# SiC (R3m): choosing the strain along [11-20] under uniaxial stress to reach a given density

This section determines the strain along [11-20] under uniaxial stress at which SiC (R3m) has a density of 3.145 g/cm³, to within 0.007 g/cm³, using PET-OMat-S calculations in UPET 0.3.1. I could run the calculations only at the following settings: -3, -1.5, 0, +1.5 and +3 %.

The starting point was -3 %, where the value came out as 3.245 g/cm³. The last result was too high, and because stretching a crystal usually lowers its density, the following run used 0 %. It returned 3.175 g/cm³.

A straight line through the last two runs reaches the target at about +1.3 %. The nearest available setting is +1.5 %, and it gave 3.141 g/cm³. This is within the tolerance, so the search ended there after three runs.